The aim is to find the biaxial strain in the (0001) plane at which PbS (P6_3mc) has an effective hole mass of 0.463 mₑ, within 0.002 mₑ. The runs were made with GLLB-SC in GPAW. The crystal structures had been relaxed with r2SCAN+rVV10 before these calculations. The choice is limited to -2, -1, 0, +1 and +2 %, since these are the only settings at which runs can be made.

A first run is made at 0 %. It gives 0.510 mₑ. This lies above the target. To see which way the value moves, a second run is made at +2 %, which gives 0.622 mₑ.

Drawing a straight line through the two latest points puts the target at roughly -0.8 %. At -1 %, the nearest available setting, the result is 0.463 mₑ. This meets the target of 0.463 mₑ within the tolerance, and no further runs are needed.